This section searches 12 crystals that contain potassium for a density of 4.234 g/cm³, within 0.100 g/cm³. Each candidate is calculated in turn with r2SCAN in GPAW. The candidates and their known mean atomic mass are listed below.

```
candidate     structure  mean atomic mass (u)
KZnBi            P4/nmm                 104.5
KSnP             P6_3mc                  62.9
KInTeS             Pmm2                  78.4
KC2              I4/mmm                  21.0
K2O        antifluorite                  31.4
KMgAs            P4/nmm                  46.1
KPH2SeO3             Cm                  24.9
K2PdH4           I4/mmm                  26.9
K2PtBr4          P4/mmm                  84.7
KLi2Sb          Heusler                  43.7
KAu5             P6/mmm                 170.7
K2SnF6            Fm-3m                  34.5
```

The choice of candidates is guided by earlier results. For crystals that contain potassium, those with a higher mean atomic mass mostly have a higher density.

The search starts with KLi2Sb. The result is 3.118 g/cm³.

The value is below the target. The next candidate should have a higher mean atomic mass. KSnP has 62.9 u, and it gives 3.547 g/cm³.

A straight line through the last two results puts the target at a mean atomic mass of about 93.6 u. Among the remaining candidates, K2PtBr4 comes nearest, at 84.7 u. It gives 4.173 g/cm³.

The target of 4.234 g/cm³ is reached within the tolerance. This crystal is the answer, found after three runs.